Problem: at which pressure does the lattice parameter b of SiGeSn2Se8 (P-1) reach 6.38 Å, within 0.01 Å? We answer this with calculations using PET-OMAD-S in UPET 0.3.1. Runs are possible only at the settings 0, 1, 2 and 4 GPa.

A first calculation at 0 GPa yields 6.46 Å. Physics helps here: pressure usually shortens the lattice parameters. The current value is too high. So we move to 2 GPa. Its result is 6.31 Å. A straight line through the last two runs reaches the target at about 1.1 GPa. The nearest available setting is 1 GPa. It gives 6.39 Å. The result at 1 GPa, 6.39 Å, is close enough to 6.38 Å. We stop after three runs.